The question here is which of 14 crystals that contain indium has an effective hole mass of 0.69 mₑ, within 0.04 mₑ. The effective hole mass is calculated with r2SCAN in VASP, one candidate at a time.

Earlier calculations provide the band gap of each candidate, and we list these values here.

| candidate | band gap (eV) |
|---|---|
| ScIn2BN4 (P3m1) | 0.95 |
| Al2GaInS6 (R3) | 2.19 |
| Al5InSbAs3P2 (P1) | 1.68 |
| Sc3Al2InN6 (C2) | 1.72 |
| Sc7InN8 (Cmmm) | 0.64 |
| YAlIn2N4 (C2/m) | 1.47 |
| MgIn4CdS8 (F-43m) | 2.09 |
| InPbI3 (Cmcm) | 2.21 |
| Al2In2Sb3As (Pmm2) | 0.73 |
| TaNbIn2O8 (P2) | 3.90 |
| Al2Ga2InSb5 (Cm) | 0.83 |
| YScInN3 (I4mm) | 1.07 |
| Al2GaInP4 (Cm) | 1.78 |
| AlGa2InSb4 (Cm) | 0.54 |

For crystals that contain indium, a larger band gap mostly goes with a larger effective hole mass, as earlier results show. We use this to choose among the candidates.

1. The first candidate is InPbI3, and its effective hole mass comes out as 1.07 mₑ.
2. Being above the target, this points to a smaller band gap, so we try YAlIn2N4 at 1.47 eV. It yields 0.48 mₑ.
3. A straight line through the last two results puts the target at a band gap of about 1.73 eV. Of the remaining candidates, Sc3Al2InN6 comes nearest with 1.72 eV, and it gives 0.52 mₑ.
4. The result is too low. Following the rule of thumb, we pick Al2GaInS6, which has a larger band gap of 2.19 eV, and obtain 0.67 mₑ.

This crystal is the one we were looking for, found after four runs.